We look among 9 films with (001) faces for one whose ionisation energy equals 5.174 eV to within 0.100 eV. Each candidate in turn receives a PBE calculation in GPAW 26.7.0. We take the crystal structures from relaxations carried out beforehand with r2SCAN. Previous calculations provide the band gap of all candidates, and the following table summarizes them.

```
candidate,crystal structure,film,band gap (eV)
MgF2(001),Pa-3,9.9 Å,5.7
ZrGeO4(001),I4_1/a,10.5 Å,3.9
SiGeO4(001),C2,19.0 Å,3.2
MgSe(001),rock salt,5.4 Å,2.4
InAs(001),Pa-3,11.1 Å,0.4
ZnS(001),P4_2/mnm,15.2 Å,2.4
Ag4WO4(001),I4/mmm,9.7 Å,1.4
InCl(001),Cmcm,6.7 Å,2.1
TaNO(001),P2_1/c,5.2 Å,1.8
```

Earlier results for films with (001) faces show that those with a larger band gap mostly have a higher ionisation energy. This guides the choice of candidates. For ZnS(001), our first candidate, the calculation yields 6.044 eV. Since the result exceeds the target, the next candidate has a smaller band gap. We take Ag4WO4(001) (1.4 eV) and find 5.233 eV. The crystal therefore satisfies the condition, and the search stops here.